**Finding the thickness of a film with (010) faces that gives NbW (Cmmm) a target density of states near the Fermi level**

For NbW (Cmmm), the density of states near the Fermi level should come to 0.883 states/eV per atom, within 0.020 states/eV per atom. Calculations with PBE in Quantum ESPRESSO 7.5 determine the thickness of a film with (010) faces needed. Calculations are available only at the following settings: 6.8, 11.4, 15.9 and 20.5 Å.

At 15.9 Å, the result is 0.807 states/eV per atom. The value is below the target, but the direction is not yet known, so we try 20.5 Å. This gives 0.769 states/eV per atom.

The direction was wrong. Going to the other side, to 6.8 Å, gives 1.090 states/eV per atom. With the target between the values at 6.8 Å and 15.9 Å, the setting 11.4 Å is tried. It yields 0.889 states/eV per atom. The result is close enough to the target of 0.883 states/eV per atom, and the search stops here.